At which biaxial strain in the (0001) plane does the density of C (R-3m) come to 2.292 g/cm³, within 0.010 g/cm³? Calculations with rev-vdW-DF2, run in VASP 6.6.1, are used to answer this. Calculations are possible at -2.4, -1.2, 0, +1.2 and +2.4 % and at no other setting.

First, +2.4 % is tried, giving 2.118 g/cm³.

So far the result is too low. It is known that stretching a crystal usually lowers its density. The next setting was therefore +1.2 %, which gave 2.175 g/cm³.

The last two runs, joined by a straight line, point to about -1.3 %. At -1.2 %, the nearest available, 2.296 g/cm³ is obtained.

With this, the target of 2.292 g/cm³ is matched within the tolerance. The search ends here.